A screen of films that contain fluorine for a chosen work function

We search 12 films that contain fluorine for a work function of 5.45 eV, within 0.10 eV, and calculate the work function for one candidate at a time with PBEsol in VASP.

From earlier calculations, I already know the mean nearest-neighbour distance of every candidate:

```
candidate      crystal structure    film  mean nearest-neighbour distance (Å)
K2PdF4(001)               I4/mmm  12.8 Å                               2.2577
Li2AgF6(100)            P4_2/mnm   7.1 Å                               1.8900
ZnCdNF(11-20)               P3m1   8.5 Å                               2.0390
Cd2NF(11-20)                R-3m   3.5 Å                               2.2101
TiOF(0001)                  R-3m  11.5 Å                               2.0865
CdCoF4(010)                 Cmmm   3.5 Å                               2.0695
Ag2F(11-20)            CdI2 type   4.4 Å                               2.3915
LiAgF2(10-10)               R-3m   3.4 Å                               1.9089
BaAgF6(11-20)               R-3m   3.8 Å                               2.0737
CuF2(010)                 P2_1/c   4.6 Å                               1.9448
MgFeF4(100)                 Cmmm  10.0 Å                               1.9792
NbSbF(11-20)                 R3m   6.1 Å                               2.2955
```

Earlier results for films that contain fluorine show that those with a larger mean nearest-neighbour distance mostly have a smaller work function. I use this to guide the choice.

1. We begin the search with Ag2F(11-20). Its work function comes out as 4.48 eV.
2. To raise the result, we look for a crystal with a smaller mean nearest-neighbour distance. K2PdF4(001), at 2.2577 Å, gives 3.02 eV.
3. The result for K2PdF4(001) moves away from the target, against the rule of thumb, so the mean nearest-neighbour distance is not all that counts. We continue the search. With the result below the target, we turn to a smaller mean nearest-neighbour distance. The candidate ZnCdNF(11-20) has a mean nearest-neighbour distance of 2.0390 Å and gives 4.67 eV.
4. The last two results suggest, by a straight line, a mean nearest-neighbour distance of about 1.9356 Å for the target. Among the candidates left, CuF2(010) (1.9448 Å) is nearest, and its result is 7.26 eV.
5. We fit a straight line to the last two results and obtain a mean nearest-neighbour distance of about 2.0106 Å for the target. The closest remaining candidate, MgFeF4(100) with 1.9792 Å, gives 5.45 eV.

The search stops here, after five runs, because this crystal meets the target closely enough.